At what biaxial strain in the (0001) plane does Al2GaN3 (P3m1) reach a density of 4.455 g/cm³, to within 0.010 g/cm³? Calculations with PBEsol in Quantum ESPRESSO 7.5 can settle this. You can't pick an arbitrary value here. Runs are possible only at -3, -2, -1 and 0 %.

Starting at -1 %, the run gives 4.318 g/cm³.

At this point the result is too low. The physics helps here: stretching a crystal usually lowers its density. So -2 % is the sensible next step, and it returns 4.389 g/cm³.

Drawing a straight line through the last two points puts the target near -2.9 %. The closest setting I can use is -3 %, and it gives 4.461 g/cm³.

That is within the tolerance, so the search stops here.

To keep things easy to follow, all runs are collected below in the order they were done.

| strain (%) | density (g/cm³) |
|---|---|
| -1 | 4.318 |
| -2 | 4.389 |
| -3 | 4.461 |